## Adjusting pressure to reach a specified band gap in CsInSO (Pmm2)

For CsInSO (Pmm2), the pressure is varied until the band gap comes to 1.359 eV, within 0.010 eV. The calculations use HSE06@PBE in GPAW 26.7.0. Geometries were taken from a prior relaxation with PBE. No settings other than 0, 1.5, 3 and 4.5 GPa can be run.

Starting at 0 GPa gives 1.210 eV.

Too low at the extreme setting, so the next run moves inward. At 3 GPa the result is 1.358 eV. This matches the target within tolerance. Two runs in total.